One at a time, candidates from 12 point defects in crystals that contain tin are calculated with LDA in CP2K, until one shows a change in volume per atom of 2.9 % within 0.2 %. The following values of distance to the site's neighbours come from earlier calculations on the candidates.

```
candidate	crystal structure	defect	mean distance to neighbours (Å)
SiSn	P3m1	6.25% Al	2.5232
SiGe2Sn	P-4m2	25% B	2.1519
SiGe3Sn2	P3m1	5.56% In	2.5531
Si3Ge2SnC2	Pmm2	P-doped, +3% biaxial strain in the (001) plane, cell of 32 atoms	2.3616
Si5GeSn2	R3m	As-doped, cell of 48 atoms	2.5447
Si3Ge3Sn2C2	R3m	Al-doped, cell of 30 atoms	1.9398
SnO2	I4_1/amd	Ti-doped, cell of 30 atoms	1.9600
Si7Sn	Amm2	Al-doped, cell of 32 atoms	2.3869
Si3Ge5Sn2	R3m	Bi-doped, cell of 30 atoms	2.7258
GeSnSe2S2	Pm	Bi-doped, cell of 24 atoms	2.7741
Si3Ge4Sn	Amm2	25% Sb, +2.4% biaxial strain in the (001) plane	2.6454
Ti2HgSn	Pmmm	12.5% Bi	2.9775
```

For point defects in crystals that contain tin, earlier results suggest that the change in volume per atom is mostly larger where the distance to the site's neighbours is larger. The choice of candidates follows this trend.

1. The first candidate is Bi-doped Si3Ge5Sn2, with a change in volume per atom of 3.3 %.
2. That is too high, so a crystal with a smaller distance to the site's neighbours comes next: Si3Ge4Sn with 25% Sb, whose distance to the site's neighbours is 2.6454 Å. It gives 3.0 %.

Si3Ge4Sn with 25% Sb meets the target with 3.0 %. The search took two runs.